### Quasiparticle mass enhancement among crystals of two elements

The question here is which of 11 crystals of two elements reaches a quasiparticle mass enhancement of 1.104, give or take 0.020. We calculated the quasiparticle mass enhancement one candidate at a time, using PBEsol+DMFT in w2dynamics. The geometries were relaxed first, using r2SCAN+D3(BJ), and then kept fixed for these calculations. The DMFT results are for the paramagnetic state at 600 K. Earlier calculations give us the maximum instantaneous d-shell moment of each candidate, listed in the following table.

| candidate | structure | max. instantaneous moment of a d shell (μB) |
|---|---|---|
| NbTe2 | Pa-3 | 2.1 |
| NbTe2 | CdI2 type | 1.8 |
| NiSe2 | P6_3mc | 1.0 |
| TiS2 | P6_3/mmc | 1.5 |
| TiTe2 | P6_3/mmc | 1.5 |
| VSe2 | P6_3/mmc | 1.9 |
| NbS2 | Cmcm | 1.7 |
| TiSe2 | Pa-3 | 1.5 |
| NbS2 | CdI2 type | 1.7 |
| PdS2 | CdI2 type | 1.0 |
| VSe2 | CdI2 type | 1.9 |

For crystals of two elements, a larger maximum instantaneous d-shell moment usually goes along with a larger quasiparticle mass enhancement, based on earlier results. This helped us choose the next candidate.

For NbTe2 (Pa-3), our first candidate, we get a quasiparticle mass enhancement of 2.372.

This is too high, so next we tried a crystal with a smaller maximum instantaneous d-shell moment: NiSe2, whose maximum instantaneous d-shell moment is 1.0 μB. It gives 1.101.

This matches 1.104 within the tolerance, so the search is over.